I ask at which pressure the lattice parameter c of SrZn2Ge2 (I4/mmm) reaches 10.9793 Å, within 0.0040 Å, and answer it with MACE-MPA-0 calculations in MACE 0.3.16. Only the settings 0, 0.5, 1 and 1.5 GPa are open to calculation.

The run at 1 GPa comes first and gives 11.0061 Å. The value so far is too high. Since pressure usually shortens the lattice parameters, I move to 1.5 GPa, which gives 10.9783 Å. This run settles the question. The setting 1.5 GPa gives 10.9783 Å. The runs, interpolated, place the exact value 10.9793 Å near 1.482 GPa.